Which of 12 crystals of space group I-42m has a formation energy of -0.663 eV/atom? A deviation of up to 0.100 eV/atom is accepted. The formation energy is computed with PBE in SIESTA, for one crystal after another.

The following table lists the volume per atom of each candidate. These values come from earlier calculations.

| candidate | volume per atom (Å³) |
|---|---|
| Ga4As3P | 23.41 |
| In4As3P | 29.23 |
| Li3PSe4 | 23.79 |
| ZnAg2PbS4 | 24.95 |
| BaCaZr2O6 | 14.23 |
| RbScRu2O6 | 11.95 |
| ZnAg2GeS4 | 22.60 |
| MnCu2SnS4 | 20.85 |
| ZnAg2SnS4 | 24.10 |
| LaScAl2O6 | 10.48 |
| Rb3NaO12 | 18.32 |
| Al4As3P | 23.11 |

Earlier results for crystals of space group I-42m show that those with a larger volume per atom mostly have a higher formation energy. This guides the choice of candidates.

The first candidate is ZnAg2PbS4. Its formation energy comes out as -0.254 eV/atom. The value exceeds the target. A crystal with a smaller volume per atom is chosen next: Al4As3P, at 23.11 Å³. It gives -0.535 eV/atom. The linear estimate through the last two points is a volume per atom of about 22.27 Å³. No remaining candidate matches it exactly. ZnAg2GeS4 is nearest, at 22.60 Å³, and gives -0.339 eV/atom. ZnAg2GeS4 breaks the expected tendency. Its result is further from the target than before. The volume per atom is therefore not the only factor. Since the value is too high, the next crystal needs a smaller volume per atom. MnCu2SnS4 has a volume per atom of 20.85 Å³. Its calculated value is -0.464 eV/atom. From the two latest results, a linear estimate puts the target at a volume per atom of 18.06 Å³. The next candidate is Rb3NaO12, whose volume per atom is 18.32 Å³. The calculation gives -0.682 eV/atom. The sought crystal has been found. No further candidates are checked.